## Searching over share of Be replaced by Zn for a target volume per atom in BeF2 (P6_222)

The aim here is to find the share of Be replaced by Zn that gives BeF2 (P6_222) a volume per atom of 11.87 Å³, within 0.50 Å³. I ran the calculations with r2SCAN in VASP 6.6.1. The available settings are 0, 33.3, 66.7 and 100 %. No runs are possible between or beyond these values.

The first run, at 33.3 %, gave 14.85 Å³.

The result lies above the target, but one run says nothing about the direction, so I added a run at 100 %. That gave 22.60 Å³.

The last two runs put the target at about 8 % on a straight line. At 0 %, the nearest available setting, I got 12.14 Å³.

Since this lies within the tolerance, no further runs were needed. The search took three runs in total.